### Crystals of space group Pmmm that contain gallium screened by formation energy

Question: which of the 9 crystals of space group Pmmm that contain gallium has a formation energy of -0.1598 eV/atom, within 0.0100 eV/atom? The formation energy is calculated with PBE in CP2K 2026.2, one candidate at a time. Candidates and their known mean atomic mass:

```
candidate    mean atomic mass (u)
LiGaS2                      35.20
HfTaGa4                    106.39
Zn2GaInNi4                  68.76
HfNbGa4                     91.71
Al2GaInNi4                  59.16
HfVGa4                      84.72
HfTiGa4                     84.21
GaNi2Cu2Ag3                 79.73
ScGa2InN4                   44.41
```

For crystals of space group Pmmm that contain gallium, earlier results indicate that mean atomic mass and formation energy mostly rise together: a higher mean atomic mass usually means a higher formation energy. The next candidate is picked on this basis.

First candidate: HfNbGa4, with a formation energy of -0.2300 eV/atom.

Below the target, so the choice moves to a higher mean atomic mass. HfTaGa4 (106.39 u) gives -0.1524 eV/atom.

This meets the target of -0.1598 eV/atom, so the search ends with this crystal.